We looked for a crystal among 9 films with (11-20) faces that contain oxygen whose band gap is 1.033 eV, within 0.200 eV, calculating one candidate at a time using r2SCAN in VASP 6.6.1. The table lists the mean nearest-neighbour distance of the candidates, as obtained in earlier calculations.

```
candidate	crystal structure	film	mean nearest-neighbour distance (Å)
NaCNO(11-20)	R3m	5.2 Å	1.47
CdO(11-20)	wurtzite	7.3 Å	2.14
ZnCdO2(11-20)	P3m1	5.1 Å	1.96
Cs2O(11-20)	R-3m	18.6 Å	2.77
SrZrO2(11-20)	R3m	5.5 Å	2.08
YAlO3(11-20)	R-3c	10.5 Å	1.93
ScInO3(11-20)	P3m1	6.7 Å	2.05
NaSbO3(11-20)	R-3	10.7 Å	2.03
CsClO3(11-20)	R3m	6.3 Å	1.81
```

For films with (11-20) faces that contain oxygen, previous calculations suggest a simple rule: where the mean nearest-neighbour distance is larger, the band gap is mostly smaller. The next candidate is picked accordingly.

1. The first candidate is CsClO3(11-20), whose band gap comes out at 6.026 eV.
2. Above the target, so the search turns to a larger mean nearest-neighbour distance. For Cs2O(11-20), with a mean nearest-neighbour distance of 2.77 Å, the result is 1.127 eV.

That settles it. This crystal is the one looked for, after two runs in total.